For HfTaC2 (R-3m), the share of C replaced by N is sought at which its lattice parameter a comes to 3.1670 Å, within 0.0007 Å, by means of LDA calculations performed with VASP. Calculations are available only at 0, 7.14, 12.5 and 25 %, so the answer can be given only in terms of these settings.

A first calculation at 7.14 % gives a value of 3.1701 Å.

This value is above the target, and to find out which way to proceed a second run is made at 25 %, which gives 3.1610 Å.

From a straight line through the last two results, the target should be reached at about 13.2 %, and the run at the nearest available setting, 12.5 %, yields 3.1673 Å.

With this value inside the tolerance, the search is complete, having taken three runs in total.

All of the calculations mentioned in this section are gathered in the following table, which preserves the order in which they were made.

| share replaced (%) | a (Å) |
|---|---|
| 7.14 | 3.1701 |
| 25 | 3.1610 |
| 12.5 | 3.1673 |